The question is at which biaxial strain in the (0001) plane the Fermi velocity of VGe2Sb (R3m) reaches 2.46 ×10⁵ m/s, within 0.01 ×10⁵ m/s. I answered it with PBEsol calculations in GPAW. My runs are limited to 0, +1.2, +2.4 and +3.6 %, with nothing in between.

At 0 % the first calculation gives 2.51 ×10⁵ m/s.

With the first run placed at one end of the range of settings and its result too high, all remaining candidates lie on a single side. Among them, +2.4 % comes next, and it gives 2.40 ×10⁵ m/s.

A straight line through the last two runs reaches the target at about +1.1 %. The nearest setting I can use is +1.2 %, which gives 2.46 ×10⁵ m/s.

This is close enough to 2.46 ×10⁵ m/s, so no further runs were needed.